This section describes a search among 11 crystals that contain bromine for an effective hole mass of 0.839 mₑ, with a tolerance of 0.030 mₑ. Calculations are performed with LDA in SIESTA 5.4.2, one candidate at a time.

The following table lists the band gap of every candidate, as known from earlier calculations.

```
candidate      structure  band gap (eV)
InSb2BrO4         P4/mmm           0.67
MgAgHBr2            Pmmm           2.01
Cu5AuBr6            P3m1           0.42
Cs2ZrI5Br           I4mm           1.35
Cu4Br3Cl           P-43m           0.98
NaLiBr2           P4/mmm           4.54
Rb3Ge3I6BrCl2         Cm           0.35
Rb2TeBrCl5          I4mm           1.84
Hf2BrN2Cl            R3m           1.83
Mg4AsBr4Cl           P-6           2.02
Cr2Ag6BrClO8        P4mm           0.83
```

Candidates are selected using a trend found in earlier results for crystals that contain bromine: those with a larger band gap mostly have a larger effective hole mass.

For Mg4AsBr4Cl, the first candidate, the calculated effective hole mass is 1.775 mₑ.

This result is above the target, so a crystal with a smaller band gap is taken next: Rb3Ge3I6BrCl2, whose band gap is 0.35 eV. It gives 0.051 mₑ.

A linear estimate from the last two results places the target near a band gap of 1.11 eV. The closest remaining candidate is Cu4Br3Cl, at 0.98 eV, which yields 0.582 mₑ.

Drawing a straight line through the last two points, the target should sit near a band gap of 1.28 eV. Cs2ZrI5Br is nearest among those left, with 1.35 eV, and comes out at 0.554 mₑ.

Contrary to expectation, Cs2ZrI5Br gives a value further from the target. This indicates that the band gap is not all that counts, and further candidates are considered. A larger band gap is sought in the next candidate because the last result lies below the target. This leads to MgAgHBr2, with 2.01 eV, which gives 0.850 mₑ.

The search ends here, since this crystal reaches the target of 0.839 mₑ within the tolerance after five runs.